At what biaxial strain in the (001) plane does AlGa2As2P (Imm2) reach an in-plane stress of 0.54 GPa, within 0.10 GPa? I addressed this with a series of PBE calculations in Quantum ESPRESSO 7.5. Calculations can be carried out only at the following settings: -1, -0.5, +0.5 and +1 %.

The first run, at +1 %, gave 1.14 GPa.

Given that more stretching needs more tensile stress, and that the value so far was too high, the appropriate next setting was -0.5 %. At this setting I found -0.54 GPa.

A straight line through the last two runs reaches the target at about +0.46 %. The nearest available setting is +0.5 %, which gave 0.60 GPa.

With this value inside the tolerance, I stopped the search after three runs in total.